# The pressure at which K2LuAgCl6 (Fm-3m) reaches a given band gap

To find the pressure at which K2LuAgCl6 (Fm-3m) has a band gap of 4.14 eV (within 0.01 eV), calculations were run with r2SCAN using the unnamed code. The data set contains runs for 0, 1, 2 and 4 GPa, and for no other settings.

A first run is made at 0 GPa. It gives 4.10 eV. The search started at one end of the available settings. That first value is too low, so the remaining candidates all lie on one side, and 2 GPa comes next. Its result is 4.17 eV.

A straight line through the last two runs reaches the target at about 1.1 GPa. The nearest available setting is 1 GPa, which gives 4.14 eV. That lies close enough to the target of 4.14 eV, so no further runs are needed.

The table below lists all of the runs described above, in the order in which they were made.

| pressure (GPa) | band gap (eV) |
|---|---|
| 0 | 4.10 |
| 2 | 4.17 |
| 1 | 4.14 |